The strain along [010] under uniaxial stress at which the uniaxial stress of ZnCo3F8 (P2/m) reaches -1.627 GPa, within 0.300 GPa, is sought here by calculations with PBE in VASP. The settings considered here are restricted to -3, -1.5, +1.5 and +3 %.

At +1.5 %, a value of 1.736 GPa is obtained.
It is known that more stretching needs more tensile stress. With the current value too high, the calculation was therefore repeated at -3 %, which yielded -3.506 GPa.
A straight line through the last two runs reaches the target at about -1.4 %. The nearest available setting, -1.5 %, gives -1.762 GPa.
The result is therefore sufficiently close to the target of -1.627 GPa, and no further runs were needed.